Finding the biaxial strain in the (001) plane that gives SiGe (Pmna) a chosen maximum zone-centre phonon frequency without LO shift

For SiGe (Pmna), we want the biaxial strain in the (001) plane that gives a maximum zone-centre phonon frequency without LO shift of 521 cm⁻¹ within 1 cm⁻¹. Calculations with r2SCAN in VASP settle this. We can run the calculations at -3, -2, -1 and 0 %, and at no other settings.

Starting at 0 %, we get 497 cm⁻¹. Since the first run already used a setting at the edge of the range and gave too low a value, only one direction is left. The run with −2 % gives 513 cm⁻¹. A straight line through the last two runs reaches the target at about −3.0 %. The nearest available setting is −3 %, which gives 521 cm⁻¹. This result is close enough to 521 cm⁻¹, so we stop here.